Among 14 crystals that contain arsenic, we searched for one with a mean nearest-neighbour distance of 2.4661 Å, within 0.0400 Å, calculating one candidate at a time with the unnamed plane-wave code at the r2SCAN level.

The table below gives the known mean atomic mass for all candidates.

| candidate | structure | mean atomic mass (u) |
|---|---|---|
| Ga5InAsP5 | Cm | 57.77 |
| Al2InSb2As | P3m1 | 81.20 |
| MgZnSi2Sb2As2 | C2 | 67.40 |
| In6Sb3As2P | P31m | 102.92 |
| In7As6P | R3 | 91.73 |
| NaHgAs | P4/nmm | 99.50 |
| In5As4P | Cm | 90.48 |
| AlGaIn2As2P2 | Fmm2 | 67.27 |
| AlGaAs2N4 | P3m1 | 37.82 |
| Ga3InBAs5 | R3m | 70.94 |
| Al5AsN4 | I-4 | 26.59 |
| CaMg2AsN | C2/m | 35.52 |
| CuGeAsSe | R3m | 72.52 |
| Ga5Sb4As | P4/mmm | 91.06 |

The choice among the candidates is guided by earlier results for crystals that contain arsenic, in which a higher mean atomic mass mostly came with a larger mean nearest-neighbour distance.

1. A first calculation for NaHgAs gives 2.8883 Å.
2. The value lies above the target, and the next candidate, AlGaIn2As2P2, has a lower mean atomic mass of 67.27 u. It yields 2.4565 Å.

This matches the target of 2.4661 Å within the tolerance, so this crystal is the one in question.